For WO3 (P2_1/c), the band gap depends on the biaxial strain in the (001) plane. We look for the setting that gives 1.335 eV, within 0.008 eV, using PBEsol in GPAW. Runs can only be made at -1, 0, +1 and +2 %.

The search begins at +1 %, and this run gives 1.281 eV. We are below the target so far. To learn which way to go, we calculate at 0 % as well, which gives 1.330 eV. This is within the tolerance of the target, so the search ends after two runs.